Calculations with SevenNet-l3i5 in SevenNet are used to find at which pressure the lattice parameter c of Al4In2BiAs4P (P3m1) equals 21.101 Å, within 0.030 Å. Calculations are available only at 0, 1.5, 3, 4.5 and 6 GPa.

Starting at 0 GPa, the result is 21.252 Å. The value found up to this point is too high. Pressure usually shortens the lattice parameters, so the search moves to 1.5 GPa, where the result is 21.089 Å. The result is within the tolerance, and with that the search is complete after two runs. Between the runs, a value of exactly 21.101 Å would lie at roughly 1.39 GPa.